# Searching among films with (110) faces for a wanted ionisation energy

Which of 15 films with (110) faces has an ionisation energy of 4.8 eV, within 0.2 eV? We calculate the ionisation energy one candidate at a time with LDA in SIESTA 5.4.2. All structures used here come from a prior relaxation with PBE.

Earlier calculations give the following values of band gap for the candidates:

| candidate | crystal structure | film | band gap (eV) |
|---|---|---|---|
| ScB2N3(110) | C2/m | 7.6 Å | 2.1 |
| GeSe2(110) | I-42d | 8.5 Å | 1.4 |
| YScN2(110) | P4/mmm | 4.7 Å | 0.3 |
| GaCuSe2(110) | I-42d | 4.0 Å | 1.9 |
| ZnCdSb4(110) | F222 | 4.6 Å | 0.2 |
| Mg7Zn2O9(110) | – | 14 Å, Zn at the surface | 1.2 |
| GeSn(110) | zinc blende | 6.6 Å, H-capped | 0.9 |
| MgSnAs2(110) | I-42d | 4.3 Å | 1.2 |
| HfSiO4(110) | I4_1/amd | 4.7 Å | 3.8 |
| ZnBeO2(110) | I-42d | 7.6 Å | 2.7 |
| ScAsO4(110) | I4_1/amd | 7.2 Å | 2.9 |
| MgSiN2(110) | I-42d | 4.9 Å | 2.0 |
| ScAlN2(110) | P4/mmm | 8.7 Å | 1.3 |
| SnTe(110) | rock salt | 13.6 Å | 0.5 |
| Sc3InN4(110) | P4/mmm | 6.8 Å | 1.0 |

We choose candidates with one rule in mind: in earlier results for films with (110) faces, those with a larger band gap mostly had a higher ionisation energy.

1. We start with YScN2(110). Its ionisation energy comes out as 2.9 eV.
2. The result is below the target, which points to a crystal with a larger band gap. For GeSe2(110), with a band gap of 1.4 eV, the value obtained is 6.2 eV.
3. A straight line through the last two results puts the target at a band gap of about 0.9 eV. Of the remaining candidates, GeSn(110) comes closest, with 0.9 eV, and gives 4.7 eV.

The value is within the tolerance, so the search ends with this crystal after three runs.